Among 15 crystals that contain aluminium, we looked for a shear modulus of 39.61 GPa, within 3.00 GPa. The shear modulus was computed with PET-OMat-S in UPET for one candidate at a time. Earlier calculations give the formation energy of every candidate. These values are listed below.

```
candidate            formation energy (eV/atom)
Al6Sb2As3P (Pm)                          −0.353
Al2NiAg (C2/m)                           −0.199
Y2Al3InN6 (C2/m)                         −1.005
HfTi3AlN3 (P-6m2)                        −1.489
AlGa4InAs6 (P3m1)                        −0.321
TiMn6Al3As3 (P-6m2)                      −0.306
AlGa2InSb4 (P-4m2)                       −0.124
AlIn2N3 (P3m1)                           −0.358
Al3GaSb2As2 (Fmm2)                       −0.264
LaAlGa (P-6m2)                           −0.604
Al4NiAu (Cccm)                           −0.339
Ti2Al6CuPt3 (Cmmm)                       −0.681
Al4CuRu (R-3m)                           −0.262
NbAl5 (R-3c)                             −0.227
Al4As3P (Amm2)                           −0.512
```

Among crystals that contain aluminium, a higher formation energy mostly goes with a lower shear modulus, according to earlier results. This trend guided the search. We began with HfTi3AlN3, which gives 128.20 GPa. The result exceeds the target. Al4As3P, with its higher formation energy of −0.512 eV/atom, gives 40.86 GPa. It is therefore the crystal we were looking for. The search took two runs.